The aim is to identify the strain along [001] under uniaxial stress for which ZrTi3N4 (Pm-3m) exhibits a uniaxial stress of -10.14 GPa within 0.90 GPa. The calculations employ MACE-MPA-0 as implemented in MACE. The set of settings at which runs were possible comprises -2, -1, +1 and +2 % and no others.

We begin at +1 %, which gives 4.14 GPa. The value obtained so far is too high. Since more stretching needs more tensile stress, the next run used -1 %, which gave -4.74 GPa. A straight line through the last two runs reaches the target at approximately -2.2 %. The nearest available setting, -2 %, gives -10.12 GPa. With this result inside the tolerance, the search is complete after three runs in total.